Calculations with PBE in GPAW were used to find the thickness of a film with (001) faces at which TiO2 (I4_1/amd) attains an electron affinity of 4.692 eV, within 0.010 eV. The crystal structures had previously been relaxed with PBEsol. Calculations can be performed only at the following settings: 4.8, 7.2, 9.6 and 11.9 Å.

The calculation at 11.9 Å, the first of the series, gave 4.716 eV.

With the first run placed at the end of the range and its value found to be too high, the settings on one side were excluded. The calculation at 7.2 Å followed and gave 4.609 eV.

Since the target falls between the values obtained at 7.2 Å and 11.9 Å, the next run was placed at 9.6 Å, giving 4.688 eV.

The value agrees with the target of 4.692 eV within the tolerance, and the search was therefore stopped after three runs.

The calculations described above are collected in the table that follows, in the order in which they were made.

<table>
<tr><th>thickness (Å)</th><th>electron affinity (eV)</th></tr>
<tr><td>11.9</td><td>4.716</td></tr>
<tr><td>7.2</td><td>4.609</td></tr>
<tr><td>9.6</td><td>4.688</td></tr>
</table>